Crystals that contain tin screened for a target transverse speed of sound

We search 14 crystals that contain tin for a transverse speed of sound of 3.304 km/s, within 0.080 km/s. Each candidate needs its own calculation. These use SevenNet-0 in SevenNet. The table below lists the volume per atom of each candidate from earlier calculations.

| candidate | volume per atom (Å³) |
|---|---|
| Co3Cu3Sn2 (Pmm2) | 13.5 |
| Nb2VSnO8 (Imm2) | 12.2 |
| MgSi2Ge2Sn3N8 (P1) | 13.4 |
| SnTe (rock salt) | 32.9 |
| Na8GeSnO6 (P1) | 16.5 |
| BaGa3Sn2 (P-3m1) | 26.9 |
| Sr4GeSnO8 (C2/m) | 14.4 |
| Si4GeSn3 (R3) | 24.1 |
| Rb2Sn2O5 (P4/mmm) | 17.0 |
| SnO2 (Pbca) | 13.2 |
| GeSn2N4 (R3m) | 12.6 |
| BaZr2SnO6 (Pmm2) | 15.4 |
| CuAg2Sn (P3m1) | 18.7 |
| VSn3O8 (Immm) | 12.0 |

Earlier results for crystals that contain tin show a trend. Those with a larger volume per atom mostly have a lower transverse speed of sound. We use this to choose the next candidate. First comes Sr4GeSnO8. The calculated transverse speed of sound is 3.147 km/s. The last result is too low. We therefore try SnO2, whose volume per atom of 13.2 Å³ is smaller. This gives 3.140 km/s. With SnO2, the result moved in the wrong direction. The rule of thumb failed here. Other factors besides the volume per atom must matter. The search goes on. We are below the target. Next is VSn3O8, with a smaller volume per atom of 12.0 Å³. Its result is 3.407 km/s. We are above the target. Next is GeSn2N4, with a larger volume per atom of 12.6 Å³. Its result is 3.296 km/s. The tolerance is met. We have found the crystal we were looking for.